## Setting the mean nearest-neighbour distance of ZrTiO4 (P-4m2) by pressure

For ZrTiO4 (P-4m2), we look for the pressure that brings the mean nearest-neighbour distance to 1.9906 Å, to within 0.0005 Å, using PBEsol calculations in CP2K 2026.2. Runs can be done only at 0, 3, 6 and 12 GPa, and at no other settings.

Run one is at 0 GPa and comes out at 1.9932 Å. The value so far is too high. Since pressure usually brings the atoms closer together, the next run uses 3 GPa, which gives 1.9903 Å. This result is within tolerance, and the search is done.